To find which of 8 crystals that contain tungsten has a minimum direct gap of 2.326 eV within 0.060 eV, I calculated the minimum direct gap for one candidate at a time with PBE in CP2K 2026.2. The crystal structures were relaxed beforehand with rev-vdW-DF2, not with the method used for these values. The mean atomic mass of each candidate, known in advance, is listed here.

```json
[
  {"candidate": "HgWSO6 (P-42_1m)", "mean atomic mass (u)": 56.94},
  {"candidate": "HgWSeO6 (P-42_1m)", "mean atomic mass (u)": 62.16},
  {"candidate": "HgWTeO6 (P-42_1m)", "mean atomic mass (u)": 67.56},
  {"candidate": "WSiGeO6 (P2)", "mean atomic mass (u)": 42.28},
  {"candidate": "WMoTe4 (Pmmn)", "mean atomic mass (u)": 131.70},
  {"candidate": "WS2 (P6_3/mmc)", "mean atomic mass (u)": 82.65},
  {"candidate": "WMo3Te4Se4 (Pm)", "mean atomic mass (u)": 108.16},
  {"candidate": "W2SeS3 (P3m1)", "mean atomic mass (u)": 90.47}
]
```

A rule of thumb from earlier work on crystals that contain tungsten: where the mean atomic mass is higher, the minimum direct gap is mostly smaller. This guides the choice here.

Starting with WS2, the result is 1.810 eV. We are below the target, so I chose HgWSeO6, which has a lower mean atomic mass (62.16 u). The calculation gives 2.291 eV. So this crystal is the one, found after two runs.